Which of 12 crystals of space group C2/m has a mean nearest-neighbour distance of 2.91 Å, within 0.04 Å? This is found by calculations with LDA in CP2K, one candidate at a time.

For each candidate, the mean atomic mass is known in advance. The values are as follows.

| candidate | mean atomic mass (u) |
|---|---|
| MnBiTe3 | 129.34 |
| YInCu2O4 | 49.35 |
| Ti2SiGe | 49.11 |
| AlGaInTe3 | 99.05 |
| CsLaNi4As4 | 80.63 |
| Cd2TeSe | 107.85 |
| Bi2Sb2Te3Se3 | 128.12 |
| ScInCu2O4 | 43.86 |
| AlB2N3 | 15.10 |
| Zn3Si2GeN6 | 34.08 |
| ScIn2Cu3O6 | 46.77 |
| ScAlCu2O4 | 32.88 |

Earlier results are available for crystals of space group C2/m. They show that those with a higher mean atomic mass mostly have a larger mean nearest-neighbour distance, and the candidates are chosen accordingly. The search begins with Cd2TeSe. It gives 2.81 Å. The result is too low. A higher mean atomic mass is therefore sought. Bi2Sb2Te3Se3 is chosen (128.12 u), and it gives 2.89 Å. The target of 2.91 Å is met by this crystal. The search stops here.